A target elastic constant C13 among crystals of space group R3m

The question is which of 14 crystals of space group R3m has an elastic constant C13 of 64.81 GPa, within 5.00 GPa. We calculate the elastic constant C13 with PET-OMat-S in UPET, one candidate at a time. Each candidate's volume per atom is already known from earlier calculations, and the table shows them.

```
candidate	volume per atom (Å³)
Ti2Al2Cu	15.915
Si5Sn2	24.477
Al2In3Sb4N	29.733
Cu5Se2S3	18.771
CdHgS2	26.548
TiTaAl3Ni3	13.754
HfWSiC	14.339
Li5AlAgSn	17.180
NbVSiN	12.828
CuAgBr2	26.779
Al2Ga3As4P	23.115
HfVN2	12.885
NaCrSeS	19.562
InBSb2	25.963
```

The choice is guided by earlier results for crystals of space group R3m, in which a larger volume per atom mostly came with a lower elastic constant C13.

We start with HfVN2, and its elastic constant C13 comes out at 100.10 GPa. The value is above the target, so we move to Li5AlAgSn, with its larger volume per atom of 17.180 Å³. It gives 10.33 GPa. A linear estimate from the last two results points to a volume per atom of roughly 14.573 Å³. So we take HfWSiC, whose volume per atom is 14.339 Å³, and get 154.41 GPa. If we draw a straight line through the last two points, the target sits at a volume per atom near 16.106 Å³. The closest remaining candidate is Ti2Al2Cu, at 15.915 Å³, which gives 61.93 GPa. Since the result is within the tolerance of the target value, this is the crystal we wanted.